Which of 11 crystals that contain indium has a formation energy of -1.08 eV/atom, within 0.05 eV/atom? The formation energy is calculated with PBE in GPAW, one candidate at a time.

Earlier calculations provide the mean nearest-neighbour distance listed below for each candidate.

| candidate | mean nearest-neighbour distance (Å) |
|---|---|
| YIn2N3 (Immm) | 2.346 |
| InAg3 (Cmmm) | 2.877 |
| InAuSb2 (C2/m) | 2.862 |
| AlIn2AsP2 (P3m1) | 2.497 |
| Cs2InAuCl6 (Pmn2_1) | 2.698 |
| AlInAsP (I2_12_12_1) | 2.467 |
| NaIn (R-3m) | 3.370 |
| In6AsP5 (P3m1) | 2.585 |
| LiInO (P4/mmm) | 2.186 |
| MnInNiSn (F-43m) | 2.873 |
| Al2In (CdI2 type) | 2.926 |

The choice is guided by earlier results for crystals that contain indium: a larger mean nearest-neighbour distance usually comes with a higher formation energy.

For InAg3, the first candidate, the formation energy is 0.07 eV/atom. This is too high, so the next candidate has a smaller mean nearest-neighbour distance: LiInO, with 2.186 Å. It gives -1.10 eV/atom. The target of -1.08 eV/atom is met by LiInO, at -1.10 eV/atom, after two runs.